This brief searches 8 crystals of space group Fm-3m that contain oxygen for one whose band gap is 4.35 eV, to within 0.06 eV. Each candidate is calculated in turn with HSE03, using VASP. Structural relaxation was done beforehand, with PBEsol. Each candidate is listed here with its mean atomic mass, which needs no new calculation.

```
candidate	mean atomic mass (u)
SrCaTi2O6	31.94
BaCaTi2O6	36.91
Sr2ZrTiO6	41.03
BaSrZr2O6	50.34
Ba2TiSnO6	53.72
Sr2HfTiO6	49.76
BaSrHf2O6	67.79
BaSrTi2O6	41.67
```

For crystals of space group Fm-3m that contain oxygen, earlier results suggest that the mean atomic mass and the band gap tend to rise together. Candidates with a higher mean atomic mass are therefore expected to have a larger band gap. The search begins with BaSrTi2O6. Its band gap is 2.96 eV. This is too low, so a crystal with a higher mean atomic mass is tried next: Ba2TiSnO6, whose mean atomic mass is 53.72 u. It gives 4.22 eV. Since the value is too low, we turn to BaSrHf2O6, with a higher mean atomic mass of 67.79 u. The result is 4.93 eV. No match was found. The expected mean atomic mass lies between 53.72 u and 67.79 u, based on the results collected and on the rule that steered the search. None of the candidates not yet tried falls inside this interval. The one that came closest was Ba2TiSnO6, with 4.22 eV.